The task here is to find the biaxial strain in the (001) plane that brings the volume per atom of Si2GeSn3N8 (C2) to 12.59 Å³, with a tolerance of 0.03 Å³. The answer comes from calculations with SevenNet-l3i5 using SevenNet 0.13.0. Calculations are available only at the following settings: -1.5, -0.75, 0, +0.75 and +1.5 %.

We start at 0 % and obtain 12.85 Å³. The value so far is too high. Since stretching a crystal usually gives it more volume, the next setting should lie on the side this indicates, so we try -0.75 %. It gives 12.72 Å³. A linear estimate from the last two runs puts the target at about -1.50 %. The nearest setting we can use is -1.5 %, and it gives 12.59 Å³. This is within the tolerance of the target, so the search ends here.